Calculations with G0W0@PBE in VASP 6.6.1 are used to determine the pressure at which CsPbBr3 (cubic perovskite) has a minimum direct gap of 2.172 eV, to within 0.050 eV. Before these calculations, the crystal structures had been relaxed with PBEsol. No settings other than 0, 1.5, 3 and 4.5 GPa were considered in the runs.

At 0 GPa, the initial run returns 2.489 eV. Starting from an end setting, the search obtained a value above the target, so only settings on the opposite side remain under consideration. Of these, 1.5 GPa is taken next and gives 2.149 eV. This meets the target of 2.172 eV within the tolerance, which concludes the search after two runs. An interpolation between the runs places the exact value of 2.172 eV near 1.40 GPa.